At which strain along [100] under uniaxial stress does the volume per atom of Ga2InAsP2 (Imm2) reach 22.55 Å³, within 0.01 Å³? This is answered with PBEsol calculations in the unnamed code. The accessible settings are limited to -2.4, -1.6, -0.8 and 0 %, and no intermediate values can be run.

Starting at -2.4 %, the result is 22.26 Å³.

At this stage the value is too low. Given that stretching a crystal usually gives it more volume, -0.8 % is the setting to try next, and it gives 22.45 Å³.

The last two runs, joined by a straight line, put the target near +0.04 %. 0 % is the closest available setting and gives 22.55 Å³.

Here the result falls within the tolerance, which concludes the search.